# Films with (100) faces screened for work function

The question is which of 10 films with (100) faces has a work function of 5.68 eV, within 0.06 eV. I calculated the work function for one candidate at a time, with LDA in the unnamed plane-wave code. Earlier calculations give the mean nearest-neighbour distance of each candidate. Here they are:

```
candidate	crystal structure	film	mean nearest-neighbour distance (Å)
GaIn3Te4(100)	I-42m	16.4 Å	2.83
AlNi3Ge2(100)	–	8 Å, Al at the surface	2.31
Ni4Si2GeSn(100)	–	9 Å, Sn at the surface	2.31
TiW(100)	Cmmm	6.3 Å	2.59
Ti2Ta3WSi6(100)	–	10 Å, W at the surface	2.51
Co3Pd2PtO6(100)	C2/m	19.0 Å	1.86
Nb2MoN3(100)	Cmcm	13.1 Å	2.11
TiVO4(100)	Cmmm	6.4 Å	1.80
Ni2SiGe(100)	–	9 Å, Ge at the surface	2.30
Ni3SiGe2(100)	–	8 Å, Si at the surface	2.28
```

I went by a trend seen in earlier results for films with (100) faces. Those with a larger mean nearest-neighbour distance mostly have a smaller work function. Nb2MoN3(100) came first. Its work function is 4.15 eV. This falls short. TiVO4(100) has a smaller mean nearest-neighbour distance, 1.80 Å, so I tried it next. It gives 5.70 eV. That settles it, after two runs in total.